For 10 crystals that contain iridium, the aim was to find one with a mean nearest-neighbour distance of 1.938 Å, within 0.030 Å. The mean nearest-neighbour distance was obtained one candidate at a time, with LDA in the unnamed plane-wave code. The following table lists the mean atomic mass of each candidate, as already known:

| candidate | structure | mean atomic mass (u) |
|---|---|---|
| IrO2 | rutile | 74.7 |
| V3IrO8 | P2/m | 39.4 |
| AlIr | R-3m | 109.6 |
| TiIrO4 | Cmmm | 50.7 |
| IrO2 | Pa-3 | 74.7 |
| PdIrSi | P-62m | 108.9 |
| Nb2PtIrMo4 | Pm | 119.6 |
| NiIrGe2 | Pmc2_1 | 99.0 |
| Au2PtIr | P-6m2 | 195.3 |
| MnAlNiIr | Pmmm | 83.2 |

For crystals that contain iridium, a higher mean atomic mass has been found in earlier results to go mostly with a larger mean nearest-neighbour distance. The choice was guided by this.

The first candidate taken was V3IrO8, and its mean nearest-neighbour distance came out as 1.883 Å. To bring the result up, TiIrO4 was taken next, as its mean atomic mass of 50.7 u is higher. It gave 1.951 Å. The tolerance is met, so this is the crystal that was being looked for.